# Reaching a wanted strain normal to the plane in GaAlN2 (P4/mmm) by adjusting the biaxial strain in the (001) plane

For GaAlN2 (P4/mmm), we look for the biaxial strain in the (001) plane that brings the strain normal to the plane to 0.7 %, allowing a deviation of 0.1 %, and we do so by running LDA calculations in SIESTA. The only settings at which we can run the calculation are -1.6, -0.8, +0.8 and +1.6 %.

Our first run is made at +1.6 % and returns −1.2 %. We know that a crystal that is stretched in a plane usually gets thinner across it. With the current value too low, this points us toward +0.8 %, and the run there gives −0.6 %. A straight line through the last two runs reaches the target at about −0.93 %. The nearest available setting is −0.8 %, which gives 0.7 %. That falls within the tolerance, so no further runs are needed, and the search is complete after three runs.